Which of 13 crystals that contain indium has a band gap of 1.80 eV? A deviation of up to 0.09 eV is accepted. The band gap is computed with r2SCAN+rVV10 in VASP, for one crystal after another. The structures used here come from a prior relaxation with PBEsol.

The search uses the known mean atomic mass of each candidate, given below.

| candidate | structure | mean atomic mass (u) |
|---|---|---|
| GaInP2 | Cm | 61.62 |
| In4SiPb | R3m | 115.76 |
| GaInN2 | P3m1 | 53.14 |
| GaInAsN | Pm | 68.37 |
| AlIn2As3 | Imm2 | 80.23 |
| Ga3InO6 | Cm | 42.00 |
| InS | Pnnm | 73.44 |
| GaInSbP | P3m1 | 84.32 |
| InAgSe2 | I-42d | 95.16 |
| Sc3InO6 | Cm | 34.57 |
| InAu4Sn | C2 | 170.23 |
| LaIn2Pd | Cmmm | 118.74 |
| In2O3 | R-3c | 55.53 |

The choice of candidates is guided by earlier results for crystals that contain indium. In these, the band gap is mostly smaller when the mean atomic mass is higher. The first candidate is Ga3InO6. Its band gap comes out as 2.23 eV. The value is too high. In2O3 is calculated next, because its mean atomic mass of 55.53 u is higher. The result is 1.81 eV. This is the crystal the search was looking for. It was found after two runs.